For AlCoAgAs (Pm), the task is to find the biaxial strain in the (001) plane at which the volume per atom comes to 15.40 Å³, give or take 0.01 Å³. The runs were done with PET-OMat-S in UPET. Keep in mind that we can only run the calculations at -2.25, -1.5, -0.75 and 0 %, so the answer has to be one of those settings.

A first run at 0 % gives 15.66 Å³.
The current result is too high, and stretching a crystal usually gives it more volume. Putting those two together, the next setting to try was -1.5 %. It gave 15.49 Å³.
A straight line through the last two runs reaches the target at about -2.29 %. The nearest setting available is -2.25 %, which gives 15.40 Å³.
The run at -2.25 % gives 15.40 Å³, which is within the tolerance. That makes three runs altogether.